Sc2GaInO6 (R3): finding the strain along [1-100] under uniaxial stress that gives the wanted minimum direct gap

The task is to find the strain along [1-100] under uniaxial stress that brings the minimum direct gap of Sc2GaInO6 (R3) to 3.110 eV, within 0.005 eV. Calculations with LDA in CP2K answer it. Before these calculations, r2SCAN relaxes all crystal structures. At present the workflow accepts just the settings -1.5, 0, +1.5 and +3 %.

The first run, at 0 %, gives 3.215 eV. Since the value is too high and one point gives no direction, we make a second run at −1.5 %. It yields 3.219 eV. That step moves away from the target. We therefore try +1.5 %, on the other side, and get 3.167 eV. We move in the right direction but fall short, so the next run is at +3 %, further on. It yields 3.109 eV. The result matches 3.110 eV within the tolerance, and the search stops after four runs.